# A target band gap among crystals that contain magnesium

Which of 8 crystals that contain magnesium has a band gap of 0.8 eV, within 0.1 eV? We calculate the band gap for one candidate at a time with AM05 in Quantum ESPRESSO 7.5. The structures used here come from a prior relaxation with PBE. Below we list the mean atomic mass, which is already available for all candidates.

\begin{tabular}{lrr}
\hline
candidate & structure & mean atomic mass (u) \\
\hline
Ba3Mg2Hf3Bi10 & Amm2 & 171.44 \\
Mg3ZnO4 & Pm-3m & 25.29 \\
BaMg2P2 & P-3m1 & 49.58 \\
Ba3Mg2Hf3Sb10 & Amm2 & 122.98 \\
MgZn2CdS4 & P3m1 & 49.46 \\
MgPd3 & Cmmm & 85.89 \\
Mg3ZnO4 & P4/mmm & 25.29 \\
Mg3Au & P6\_3/mmc & 67.47 \\
\hline
\end{tabular}

Earlier results for crystals that contain magnesium show that those with a higher mean atomic mass mostly have a smaller band gap, which helps guide the choice here.

Starting with MgPd3, the calculation gives 0.0 eV. Too low, so a lower mean atomic mass is called for. The next choice is BaMg2P2, at 49.58 u, and it yields 1.1 eV. From a linear estimate based on the last two results, the target lies at a mean atomic mass of about 59.48 u. Among those left, Mg3Au is nearest (67.47 u) and gives 0.0 eV. Where does this leave the search? Judging by the results and the rule used to choose candidates, the wanted mean atomic mass lies between 49.58 u and 67.47 u. None of the remaining candidates sits in that window, so the search ends after three runs. The best we found was 1.1 eV for BaMg2P2.